Search among crystals that contain antimony for a wanted mean nearest-neighbour distance

Among 11 crystals that contain antimony, we looked for a crystal with a mean nearest-neighbour distance of 2.5086 Å, within 0.0200 Å. Each candidate was calculated separately with PBE in VASP 6.6.1.

For all candidates, the mean atomic mass was available in advance, as listed in the following table.

| candidate | mean atomic mass (u) |
|---|---|
| Ga2In2SbAs2P (Pmm2) | 84 |
| Ga3Sb2P5 (I-4m2) | 61 |
| In5Sb2As3 (Imm2) | 104 |
| AlSbAsP (Pmm2) | 64 |
| NbFeSb (half-Heusler) | 90 |
| Fe3Pt3Sb2As (P-6) | 119 |
| TaNbSb2 (C2) | 129 |
| TiSb2 (I4/mcm) | 97 |
| MnNi2Sb (Heusler) | 74 |
| Ba2AlSb (Amm2) | 106 |
| VFeSb (half-Heusler) | 76 |

Previous results for crystals that contain antimony pointed to a larger mean nearest-neighbour distance in those with a higher mean atomic mass, and this served as the guide for the search.

1. First, Ga2In2SbAs2P was calculated, giving a mean nearest-neighbour distance of 2.5436 Å.
2. That was too high, so a crystal with a lower mean atomic mass came next: VFeSb, whose mean atomic mass was 76 u. It gave 2.5076 Å.

This was the crystal in question, found after two runs.